Among 10 sheets that contain hafnium, a crystal with an in-plane Young's modulus of 72 N/m ± 4 N/m is sought. Candidates are calculated one after another using UPET 0.3.1 at the PET-OMAD-S level. Values of mean nearest-neighbour distance from earlier calculations are given for all candidates in the following table.

```
candidate  mean nearest-neighbour distance (Å)
HfSe2                                     2.67
HfWTe3S                                   2.59
HfIN                                      2.43
Hf3SeS5                                   2.54
HfTe2                                     2.87
HfO2                                      2.09
HfBrN                                     2.36
HfNCl                                     2.30
HfS2                                      2.53
ZrHfSnSe6                                 2.67
```

In earlier results for sheets that contain hafnium, the mean nearest-neighbour distance and the in-plane Young's modulus mostly move in opposite directions: a larger mean nearest-neighbour distance goes with a lower in-plane Young's modulus. This trend is used in selecting the next candidate.

Starting with HfTe2, a value of 43 N/m was obtained.

Being below the target, the result points to a smaller mean nearest-neighbour distance. For HfSe2 (mean nearest-neighbour distance 2.67 Å), the calculation gave 60 N/m.

A linear estimate from the last two points places the target near a mean nearest-neighbour distance of 2.53 Å. The closest remaining candidate is HfS2, at 2.53 Å, which yielded 70 N/m.

The result lies within the tolerance, and the crystal is taken as the one that was looked for.